Screening crystals of four elements for a target density

To find which of 14 crystals of four elements reaches a density of 17.074 g/cm³, to within 0.400 g/cm³, the candidates go through SevenNet-0 calculations in SevenNet one at a time. The mean atomic mass of every candidate is already known and listed below.

| candidate | structure | mean atomic mass (u) |
|---|---|---|
| Hf2Ti2NbN5 | Imm2 | 61.57 |
| HfTiMo2Si8 | P2 | 53.58 |
| Mg2HfTiO6 | Pmm2 | 37.10 |
| Y2ScBiO6 | R3 | 52.77 |
| Cs2ScTa2O8 | P4/mmm | 61.59 |
| NaCo5O3F5 | Cm | 32.90 |
| Sr2TaBiO6 | R-3 | 66.12 |
| Li2NbAsO6 | R3 | 27.77 |
| Al2In2SbAs3 | R3m | 78.77 |
| TaWCN | P3m1 | 97.70 |
| LaCeCu2Sn2 | P-3m1 | 107.26 |
| SrCdCuPd | F-43m | 92.50 |
| ZrHfPt6B | P4mm | 161.22 |
| PdPtSiGe | Pm | 100.55 |

A pattern from earlier results for crystals of four elements helps here: those whose mean atomic mass is higher mostly have a density that is higher.

1. For Al2In2SbAs3, the first candidate, the result is 4.684 g/cm³.
2. Since the result is too low, the search turns to ZrHfPt6B, whose mean atomic mass is higher at 161.22 u. Its result is 16.967 g/cm³.

That matches the target of 17.074 g/cm³ within the tolerance, so the search ends with this crystal.